## Search among crystals that contain sodium for a wanted band gap

We searched 11 crystals that contain sodium for one with a band gap of 0.7 eV, within 0.1 eV, calculating the band gap of each candidate in turn with PBEsol in VASP 6.6.1.

The table below gives the formation energy for each candidate, taken from calculations made earlier.

| candidate | formation energy (eV/atom) |
|---|---|
| Na2HfZnO4 (C2/m) | -2.3565 |
| NaMg4Sc (F-43m) | 0.1286 |
| NaBiSe2 (R-3m) | -0.7260 |
| BaNaCeNbO6 (F-43m) | -2.9081 |
| Na2ZnHgH6 (Fm-3m) | 0.0355 |
| Na7LiSe4 (P-43m) | -1.0483 |
| Na4SeSO8 (F222) | -1.6623 |
| Na2CdFeAs2 (P-4m2) | -0.1534 |
| KNa3Al2In2 (P-4m2) | 0.0491 |
| Na6AgAuO2 (Fm-3m) | -0.7047 |
| NaMgHI2 (P2/m) | -0.8898 |

The choice of the next candidate followed earlier results for crystals that contain sodium, in which a higher formation energy was mostly accompanied by a smaller band gap.

The search began with NaMg4Sc. Its band gap was calculated as 0.0 eV. With the result too low, we chose Na2CdFeAs2, whose formation energy of -0.1534 eV/atom was lower. Its calculation gave 0.0 eV. Since the value was too low, the next candidate had a lower formation energy. This was Na6AgAuO2, with a formation energy of -0.7047 eV/atom, and it gave 0.7 eV. This crystal met the requirement, and no further candidates were checked.